The aim is a mean nearest-neighbour distance of 2.4153 Å for LaCuSeO (P4/nmm), within 0.0007 Å, and the biaxial strain in the (001) plane needed for it is determined by calculation (r2SCAN+D3(BJ), VASP 6.6.1). The runs are limited to -2.4, -1.6, -0.8 and 0 %, and no other settings can be calculated.

A first run was made at 0 %, giving 2.4305 Å. With the value so far being too high, the search is moved towards -0.8 %, because stretching a crystal usually moves its atoms apart. This run gives 2.4254 Å. A straight line through the last two runs reaches the target at about -2.38 %. The nearest available setting, -2.4 %, was run next and gave 2.4155 Å. This agrees with the target of 2.4153 Å within the tolerance. The search is therefore completed, after three runs.